**ZnCdHgTe3 (P3m1): adjusting strain along [11-20] under uniaxial stress to reach a set volume per atom**

The volume per atom of ZnCdHgTe3 (P3m1) should come to 34.37 Å³, within 0.01 Å³. The strain along [11-20] under uniaxial stress that achieves this is sought with PBE in VASP. At -0.8, 0, +0.8 and +1.6 % a run is possible, and at no other setting.

A first calculation at 0 % returns 34.18 Å³.

Current value: too low. It is known that stretching a crystal usually gives it more volume. Accordingly, +1.6 % comes next and gives 34.37 Å³. This lies within the tolerance. Done in two runs.